Searching films that contain selenium for a wanted electron affinity

Which of 9 films that contain selenium has an electron affinity of 3.0 eV, within 0.1 eV? We calculate the electron affinity for one candidate at a time with PBE in CP2K 2026.2. Before these calculations, all structures were relaxed with PBEsol.

The band gap of every candidate is already known from earlier calculations. The table below collects these values.

```
candidate          crystal structure   film  band gap (eV)
Sc2TeSe2(100)                  I-4m2  4.1 Å           1.27
ZrSeO(001)                     P2_13  5.8 Å           1.86
Pb4SeS3(11-20)                  R-3m  8.4 Å           1.19
Bi2Sb2Te5Se(010)                  Cm  8.6 Å           0.60
PdSeS(001)                    P2_1/c  5.8 Å           0.57
Ge4Sn2Te3Se3(010)                 Cm  6.3 Å           0.51
Pb4TeSe2S(110)                  P4mm  9.2 Å           0.49
MgZnSe2(11-20)                  P3m1  6.1 Å           2.51
Zn5Te3Se2(11-20)                 R3m  4.2 Å           2.42
```

Earlier work on films that contain selenium suggests a helpful rule for them: where the band gap is larger, the electron affinity is mostly smaller. This guides the choice. The first candidate is Bi2Sb2Te5Se(010), with an electron affinity of 4.1 eV. Since the result is above the target, the next candidate should have a larger band gap. We pick Zn5Te3Se2(11-20) (2.42 eV), which gives 3.0 eV. That makes it the crystal the search was after, and it ends after two runs.